The task is to find the biaxial strain in the (0001) plane that brings the maximum zone-centre phonon frequency without LO shift of ZnCdO2 (P3m1) to 512 cm⁻¹. A deviation of up to 2 cm⁻¹ is accepted. We use PBE in SIESTA. We can compute results at -2.4, -1.2, 0, +1.2 and +2.4 %, and at no other setting.

The first run, at 0 %, gives 522 cm⁻¹.

This lies above the target. To learn which way to go, a second run follows at +1.2 %. It yields 511 cm⁻¹.

The value falls within the tolerance. The search took two runs in all.